We want to find, among 10 crystals of space group Cmm2, one with a mean nearest-neighbour distance of 1.966 Å (within 0.030 Å). Each candidate is calculated in turn using PET-OMat-S in UPET 0.3.1.

Each candidate's mean atomic mass is known beforehand and shown below.

<table>
<tr><th>candidate</th><th>mean atomic mass (u)</th></tr>
<tr><td>ZnIn2Se2S2</td><td>74</td></tr>
<tr><td>Ca2MgHgI2N2</td><td>73</td></tr>
<tr><td>Si5C3</td><td>22</td></tr>
<tr><td>ZrCo5RuGe6</td><td>71</td></tr>
<tr><td>TaCuAg2Te2S2</td><td>97</td></tr>
<tr><td>KEuCu5Pd5</td><td>87</td></tr>
<tr><td>ZrHfTaNbO8</td><td>56</td></tr>
<tr><td>TaCu3Se2S2</td><td>74</td></tr>
<tr><td>Hf2NbAlO8</td><td>50</td></tr>
<tr><td>TaW</td><td>182</td></tr>
</table>

Earlier results show that, for crystals of space group Cmm2, those with a higher mean atomic mass mostly have a larger mean nearest-neighbour distance. The choice of candidates follows this. The first candidate is TaW, with a mean nearest-neighbour distance of 2.778 Å. This is too high. Going to a lower mean atomic mass leads to ZrCo5RuGe6, at 71 u, which gives 2.458 Å. The value is above the target. A crystal with a lower mean atomic mass is needed, so I took Si5C3 (mean atomic mass of 22 u), and it gives 1.820 Å. Drawing a straight line through the last two points, the target corresponds to a mean atomic mass near 33 u. The nearest remaining crystal is Hf2NbAlO8 (50 u), which gives 1.985 Å. So this is the one, and the search ends after four runs.